Goal: a volume per atom of 14.83 Å³ (within 0.03 Å³) for AlIn5N6 (P3m1), reached by changing the biaxial strain in the (0001) plane. Calculations were done with PET-MAD-S 1.6 in UPET. Calculations could be set up at -1.5, -0.75, 0, +0.75 and +1.5 % and at no other settings.

At 0 %, the first calculation gave 14.67 Å³. Because stretching a crystal usually gives it more volume and the last result was too low, the next setting followed directly: +0.75 %. Its run gave 14.81 Å³. This was close enough to 14.83 Å³, which ended the search after two runs.